### Identifying a crystal with a chosen shear modulus among crystals that contain tin

We search 11 crystals that contain tin for one with a shear modulus of 52.6 GPa to within 3.0 GPa, computing each candidate in turn with MACE-MPA-0 in MACE 0.3.16.

Earlier calculations give the volume per atom of each candidate:

| candidate | structure | volume per atom (Å³) |
|---|---|---|
| BaSrTiSnO6 | Pmmm | 13.42 |
| ZrWSn2S8 | C2/m | 23.28 |
| Cu2GeSnO4 | P-3m1 | 13.74 |
| ZnAu2SnTe4 | I-42m | 32.76 |
| NaFeSn2O6 | C2/c | 14.37 |
| Au3PdSn4 | P-3m1 | 22.97 |
| HfSiSn2O8 | P-1 | 10.42 |
| ZrSiGeSnO8 | Imm2 | 10.94 |
| Sn4Se3S5 | R3m | 25.41 |
| Si2Ge3SnPbC | Pmm2 | 22.19 |
| NiAuSn | I4/mmm | 17.80 |

For crystals that contain tin, a lower shear modulus has mostly been found together with a larger volume per atom, and the selection relies on this.

The first candidate is ZrSiGeSnO8, with a shear modulus of 89.7 GPa. The result exceeds the target. We turn to NiAuSn, whose volume per atom is larger at 17.80 Å³, and obtain 19.9 GPa. A straight line through the last two results puts the target at a volume per atom of about 14.59 Å³. Of the remaining candidates, NaFeSn2O6 comes nearest (14.37 Å³) and gives 26.7 GPa. To raise the result, the search moves to a smaller volume per atom with BaSrTiSnO6 (13.42 Å³), which gives 88.2 GPa. Too high: the next candidate needs a larger volume per atom. Cu2GeSnO4, at 13.74 Å³, yields 29.8 GPa. Within the candidate set, the search yields no hit. The expected volume per atom of the wanted crystal, inferred from the results and the guiding rule, lies between 13.42 Å³ and 13.74 Å³. No untried candidate falls in this range. The closest computed value is 29.8 GPa, for Cu2GeSnO4.